Finding the biaxial strain in the (100) plane that gives TaNbRu2 (P4/mmm) a target density

At what biaxial strain in the (100) plane does the density of TaNbRu2 (P4/mmm) come to 12.58 g/cm³, within 0.04 g/cm³? To find out, we ran PET-OMat-S calculations in UPET at several settings. Runs are only possible at the following settings: -3, -1.5, 0, +1.5 and +3 %.

The search begins at +3 %, where the value is 11.81 g/cm³. Our current value is too low. Physics points the way here: stretching a crystal usually lowers its density. Following that, we moved to 0 % and obtained 12.22 g/cm³. The linear estimate from the last two runs is about -2.6 %. The closest setting we can use is -3 %, which yields 12.55 g/cm³. This lies within the tolerance of the target, so the search ends here, after three runs.